Finding a crystal with a wanted shear modulus among crystals with the cubic perovskite structure

Which of 9 crystals with the cubic perovskite structure has a shear modulus of 90.8 GPa, within 4.0 GPa? The shear modulus is calculated with PBEsol in GPAW, one candidate at a time. Earlier calculations supply the formation energy for all candidates, which are listed here.

\begin{tabular}{lr}
\hline
candidate & formation energy (eV/atom) \\
\hline
CsPbI3 & -1.170 \\
RbGeI3 & -0.966 \\
CsGaCl3 & -1.471 \\
NaPbI3 & -0.862 \\
CsPbCl3 & -1.558 \\
CsPbBr3 & -1.415 \\
SrTiO3 & -3.235 \\
ZrGeO3 & -2.106 \\
GeSiO3 & -1.806 \\
\hline
\end{tabular}

The choice rests on earlier results for crystals with the cubic perovskite structure, in which a higher formation energy mostly comes with a lower shear modulus. The search starts with NaPbI3, which gives 6.2 GPa. That is too low, so a crystal with a lower formation energy comes next: ZrGeO3, with -2.106 eV/atom. It gives 70.1 GPa. Too low, so the search moves to a lower formation energy. SrTiO3, at -3.235 eV/atom, gives 117.3 GPa. After three runs, the search ends without a match. The results and the search rule point to a formation energy between -3.235 eV/atom and -2.106 eV/atom, and none of the remaining untried candidates lies in that range. The closest was ZrGeO3, with 70.1 GPa.